Among 10 crystals that contain selenium, I look for one with an effective hole mass of 0.509 mₑ, allowing 0.020 mₑ either way. Each candidate is calculated separately with rSCAN in GPAW. I start from the minimum direct gap of each candidate, known from earlier calculations:

| candidate | structure | minimum direct gap (eV) |
|---|---|---|
| MgZn2Se3 | P3m1 | 2.095 |
| CsLiSe | P4/nmm | 2.823 |
| MgZnSe2 | P3m1 | 2.289 |
| CdSe | zinc blende | 0.991 |
| GeSe2 | I-42d | 2.203 |
| Zn3Te2Se | P3m1 | 1.096 |
| CdSe | wurtzite | 1.055 |
| TaCu3Se4 | P-43m | 2.229 |
| ZnSe | zinc blende | 1.883 |
| MgSe2 | Pa-3 | 2.163 |

Earlier results for crystals that contain selenium show that those with a larger minimum direct gap mostly have a larger effective hole mass. I use this to guide my choice. I begin the search with MgSe2 and obtain an effective hole mass of 0.754 mₑ. Too high, so the next candidate should have a smaller minimum direct gap. I pick ZnSe, with 1.883 eV, which gives 0.278 mₑ. If I draw a straight line through the last two results, the target falls at a minimum direct gap of about 2.019 eV. The closest remaining candidate is MgZn2Se3, at 2.095 eV, and it yields 0.350 mₑ. After three runs, I end the search here. Going by the results so far and the rule I used to choose candidates, the crystal I am looking for should have a minimum direct gap between 2.095 eV and 2.163 eV. None of the crystals I have not yet tried falls in that range. The closest I came was MgZn2Se3, with 0.350 mₑ.